# Finding the share of Cl replaced by Br at which Ca2AsCl (P3m1) reaches a target lattice parameter c

To locate the share of Cl replaced by Br at which Ca2AsCl (P3m1) attains a lattice parameter c of 7.3066 Å within 0.0200 Å, we performed PBE calculations in SIESTA at several settings. The setup permits computations at 0, 33.3, 66.7 and 100 %, and no further settings are included in the series.

Starting at 66.7 %, we obtain 7.5017 Å. The first value is above the target, and to learn which direction to take, we perform a second run at 100 %, where the result is 7.6091 Å. A linear estimate based on the two latest runs puts the target near 6 %. Running at 0 %, the nearest available setting, we obtain 7.2950 Å. The result therefore agrees with the target of 7.3066 Å within the tolerance, and no further runs are needed.

Below, the runs are listed one by one in the order in which they were made.

```
share replaced (%)   c (Å)
66.7                7.5017
100                 7.6091
0                   7.2950
```